Crystals of space group R32: finding a crystal by its Debye temperature

Which of these 13 crystals of space group R32 reaches a Debye temperature of 467 K? A miss of up to 10 K is allowed. We compute the Debye temperature of one candidate after another, using MACE-MPA-0 in MACE 0.3.16. The mean atomic mass of each candidate is known in advance. Here it is.

```
candidate,mean atomic mass (u)
LiAgBi2O6,63
YGaO3,41
Ca2SiCO6,22
Ba3Al3Si2Ge,69
GaInS3,56
LaSc2BO6,34
ZnSiO3,28
CrFeO3,31
CrBiO3,62
Ta2InCuO6,64
LiMgOs2O6,51
AlInSe3,76
GaInO3,47
```

Earlier work on crystals of space group R32 helps here. In those crystals, the Debye temperature mostly falls as the mean atomic mass rises. So we pick candidates accordingly. First up is CrBiO3, with a result of 325 K. This is below the target. Next comes YGaO3, whose mean atomic mass is lower: 41 u. It gives 470 K. This crystal meets the target of 467 K. The search is complete.